Crystals that contain titanium: selecting by density

The task is to find, among 11 crystals that contain titanium, one with a density of 7.2 g/cm³, within 0.2 g/cm³. Candidates are calculated one by one with LDA in VASP 6.6.1. The table gives the mean atomic mass, known for all candidates.

\begin{tabular}{lr}
\hline
candidate & mean atomic mass (u) \\
\hline
BaTi2PbO6 (I4mm) & 54 \\
Ti3NbC4 (R-3m) & 36 \\
TiCu4S4 (I-42m) & 48 \\
HfTiCN (P3m1) & 63 \\
ZrTi2Pb3O9 (Pmm2) & 64 \\
Hf3TiO8 (P-4m2) & 59 \\
TiFeIrRe (P4mm) & 121 \\
TiPdRuSi6 (P3m1) & 47 \\
TiNb2 (CdI2 type) & 78 \\
Ti2CN (Pmmn) & 30 \\
Ti2Nb2CN3 (I4/mmm) & 42 \\
\hline
\end{tabular}

For crystals that contain titanium, a higher mean atomic mass mostly goes with a higher density. We use this to pick the next candidate.

Start with TiFeIrRe. Result: 15.1 g/cm³. The result is above the target. So the next pick is BaTi2PbO6, with a lower mean atomic mass of 54 u. It gives 7.3 g/cm³. The tolerance is met, so this is the crystal we wanted.